Question: which biaxial strain in the (0001) plane gives MgH2O2 (P-3m1) a volume per atom of 8.01 Å³, to within 0.02 Å³? Runs with Quantum ESPRESSO at the PBE+D3(BJ) level settle it. Runs are available only at 0, +1, +2 and +3 %.

Starting at 0 %, we obtain 7.89 Å³. So far the result is too low, and stretching a crystal usually gives it more volume. The search therefore moves to +1 %, with 8.02 Å³. That matches 8.01 Å³ within tolerance, so the search stops here, after two runs.